On locating a prescribed minimum direct gap among crystals of space group R-3c

Among 14 crystals of space group R-3c, a crystal is sought whose minimum direct gap is 6.9 eV, to within 0.2 eV. For this purpose the minimum direct gap is calculated candidate by candidate with SCAN using VASP 6.6.1. The crystal structures had been relaxed beforehand with r2SCAN. The candidates are listed below together with their mean atomic mass, which is already known.

\begin{tabular}{lr}
\hline
candidate & mean atomic mass (u) \\
\hline
CaCO3 & 20.02 \\
SrCO3 & 29.53 \\
ScInO3 & 41.55 \\
GaInO3 & 46.51 \\
In2O3 & 55.53 \\
AlBO3 & 17.16 \\
LuInO3 & 67.56 \\
MnCO3 & 22.99 \\
LaGaO3 & 51.33 \\
LaAlO3 & 42.78 \\
MgCO3 & 16.86 \\
Ga2O3 & 37.49 \\
LuAsO3 & 59.58 \\
LuBO3 & 46.76 \\
\hline
\end{tabular}

Among crystals of space group R-3c, earlier results indicate that the minimum direct gap is mostly smaller where the mean atomic mass is higher. The candidates are selected with this in mind.

For the first candidate, LaGaO3, the calculation gives 4.4 eV. The value is too low. The next candidate is therefore SrCO3, whose mean atomic mass is lower, at 29.53 u, and for which 5.4 eV is obtained. This result is too low, so a crystal with a lower mean atomic mass is taken next: AlBO3, with a mean atomic mass of 17.16 u. It gives 6.9 eV. The result lies within the tolerance of the target, so this is the crystal that was looked for, and the search is concluded after three runs.